For Ta4WC5 (R-3m), we need the biaxial strain in the (0001) plane at which its in-plane stress comes to 8.45 GPa within 0.90 GPa. We find it with PBE runs in VASP 6.6.1. Any run has to use one of -1.5, -0.75, +0.75 and +1.5 %.

Starting at -0.75 %, the calculation yields -4.50 GPa. Next comes +1.5 %, chosen because more stretching needs more tensile stress and the value so far is too low. This run gives 8.50 GPa. This lies within the tolerance of the target, so the search ends after two runs. Exactly 8.45 GPa should lie near +1.491 %, by interpolation between the runs.